The target is a lattice parameter c of 5.98 Å for CuScO2 (R-3m), with a tolerance of 0.01 Å. The share of Sc replaced by In is varied between runs, each calculated with PBEsol in GPAW. At settings other than 0, 33.3, 66.7 and 100 %, no runs could be done.

The search begins at 33.3 %, where the result is 6.02 Å.

As the value is too high and its dependence on the setting is not yet known, a second calculation is performed at 66.7 %. It yields 6.06 Å.

The direction of the previous step is reversed, and the calculation at 0 % gives 5.97 Å.

With this value the tolerance is met, and the search is complete.

Between the runs, exactly 5.98 Å is reached at an interpolated setting of about 6.7 %.